Selecting from crystals that contain tellurium by maximum zone-centre phonon frequency without LO shift

The question is which of 13 crystals that contain tellurium has a maximum zone-centre phonon frequency without LO shift of 263.5 cm⁻¹ within 7.0 cm⁻¹. To answer it, we calculate the maximum zone-centre phonon frequency without LO shift with PET-OMat-S in UPET, taking the candidates one by one.

To steer the search we use the mean atomic mass, which is already known for every candidate, as shown in the table below.

```
candidate           mean atomic mass (u)
Sc2GeTe2Se2 (Imm2)                  82.2
Sc2Ge2Te3S2 (Cm)                    75.8
Ga4TeSe2S (Cm)                      74.6
HgZnTe2 (P6_3mc)                   130.3
HgPb2Te2Se (I4mm)                  158.2
ZnCdTe2 (P3m1)                     108.2
NaLiTe2 (P6_3/mmc)                  71.3
MgCd2Te2S (Imm2)                    89.4
LiInTe2 (P3m1)                      94.2
NaBiTe2 (P4/mmm)                   121.8
BiSbTe2S (R3m)                     123.6
Hg5Te4Se (Imm2)                    159.2
Mg2Cd3TeS4 (I-4m2)                  64.2
```

Our choice is guided by earlier results for crystals that contain tellurium, in which a higher mean atomic mass mostly went along with a lower maximum zone-centre phonon frequency without LO shift. The first candidate is Hg5Te4Se, and the calculation gives a maximum zone-centre phonon frequency without LO shift of 146.2 cm⁻¹. As the last result is too low, we pick ZnCdTe2, whose mean atomic mass of 108.2 u is lower, and find 163.7 cm⁻¹. To raise the result, a candidate with a lower mean atomic mass is selected: Mg2Cd3TeS4 (64.2 u), giving 350.9 cm⁻¹. The straight line through the two most recent results reaches the target at a mean atomic mass of about 84.7 u. Choosing the nearest remaining crystal, Sc2GeTe2Se2 with 82.2 u, we find 237.5 cm⁻¹. A linear estimate from the last two results places the target near a mean atomic mass of 78.1 u. Among those left, Sc2Ge2Te3S2 comes closest with 75.8 u, and the calculation gives 264.5 cm⁻¹. That falls within the tolerance, so the search ends here with this crystal after five runs.